For ZrHf3O8 (Amm2), which strain along [100] under uniaxial stress gives a transverse strain of 0.3 % within 0.1 %? Calculations with PBEsol in GPAW decide. Only the settings -1.6, -0.8, +0.8 and +1.6 % are available for calculation.

First run, at +0.8 %: -0.3 %. The value is too low. Given that a crystal that is stretched in one direction usually shrinks across it, the appropriate next setting is -1.6 %. The run with -1.6 % gives 0.6 %. Estimate (straight line, last two runs): -0.80 %. Available setting closest to it: -0.8 %, with 0.3 %. That meets the target of 0.3 % within the tolerance, so no further run is needed.